Selecting a crystal by Young's modulus among crystals of space group P4_2/mnm

The aim is to find, among 10 crystals of space group P4_2/mnm, one with a Young's modulus of 295.1 GPa, within 10.0 GPa. Candidates are calculated one at a time with PET-OMAD-S in UPET. Each candidate's mean nearest-neighbour distance, known from earlier calculations, is given in the following table.

```
candidate  mean nearest-neighbour distance (Å)
InP                                       2.53
AlN                                       1.87
AlAs                                      2.44
GaN                                       1.92
In3Os                                     2.66
SiO2                                      1.77
BeO                                       1.62
GaP                                       2.34
CdO                                       2.16
MgO                                       1.96
```

The choice is guided by earlier results for crystals of space group P4_2/mnm: those with a larger mean nearest-neighbour distance mostly have a lower Young's modulus.

Starting with In3Os, the Young's modulus comes out as 148.2 GPa.

GaP follows, as its mean nearest-neighbour distance of 2.34 Å is smaller and the last result was too low. The result is 90.2 GPa.

Contrary to the rule of thumb, the value for GaP is further from the target, so more than mean nearest-neighbour distance matters. The search proceeds. Since the result is too low, AlN is chosen for its smaller mean nearest-neighbour distance (1.87 Å). It gives 236.4 GPa.

The last two results, joined by a straight line, suggest a mean nearest-neighbour distance near 1.68 Å. Next is BeO (1.62 Å), the closest remaining, with 290.1 GPa.

With the target of 295.1 GPa met within the tolerance, this crystal is the one that was looked for.